At which biaxial strain in the plane normal to [001] does the band gap of MgTe (wurtzite) come to 2.18 eV, within 0.02 eV? We answer this with PBEsol calculations in the unnamed plane-wave code. Calculations are available only at 0, +0.6, +1.2, +1.8, +2.4 and +3 %.

A first run at 0 % returns 2.39 eV.

The first run sat at the edge of the available settings and exceeded the target. The search therefore moved inward to +1.2 %, where the result was 2.25 eV.

A straight line through the last two runs reaches the target at about +1.80 %. The nearest available setting, +1.8 %, gives 2.18 eV.

The result meets the target of 2.18 eV within the tolerance, ending the search after three runs.